The goal is to find which of 9 crystals that contain tellurium has a product of resistivity and mean free path of 14.859 ×10⁻¹⁶ Ω m², within 1.000 ×10⁻¹⁶ Ω m². The product of resistivity and mean free path is calculated with PBE+D3(BJ) in VASP 6.6.1, one candidate at a time. We begin with known values. The following table gives the Fermi velocity of each candidate from earlier calculations.

| candidate | structure | mean Fermi velocity (×10⁵ m/s) |
|---|---|---|
| TaTe2 | R3m | 2.71 |
| ZrTeSe | P3m1 | 4.23 |
| TiTe2 | CdI2 type | 4.56 |
| PtTeS | P3m1 | 4.92 |
| IrTe2 | CdI2 type | 6.11 |
| NbTe2 | R3m | 2.53 |
| PdTeSe | P3m1 | 6.30 |
| HfTeS | P3m1 | 3.90 |
| TaTe2 | R-3m | 5.02 |

The choice of candidate follows earlier results. For crystals that contain tellurium, the product of resistivity and mean free path mostly falls as the Fermi velocity rises.

I started with IrTe2. The calculation gives 12.337 ×10⁻¹⁶ Ω m².

This is too low. The next choice is TaTe2 (R-3m), which has a lower Fermi velocity of 5.02 ×10⁵ m/s. Its result is 14.732 ×10⁻¹⁶ Ω m².

This crystal meets the target. No further candidates need to be checked.